# Rh (fcc): finding the pressure that gives a chosen density

This search looks for the pressure that brings the density of Rh (fcc) to 12.333 g/cm³, with a tolerance of 0.020 g/cm³, using GFN1-xTB calculations run in tblite. The calculations are restricted to the following settings: 0, 2, 4, 6 and 8 GPa.

The initial setting is 0 GPa, and it gives 11.991 g/cm³. With the value too low, the choice of the next setting follows from the fact that pressure raises the density. Accordingly, 2 GPa is tried next, and it yields 12.114 g/cm³.

Drawing a straight line through the two most recent points gives roughly 5.6 GPa for the target. The closest setting we can use is 6 GPa, and it yields 12.343 g/cm³. This is within the tolerance, and the search ends with three runs in total.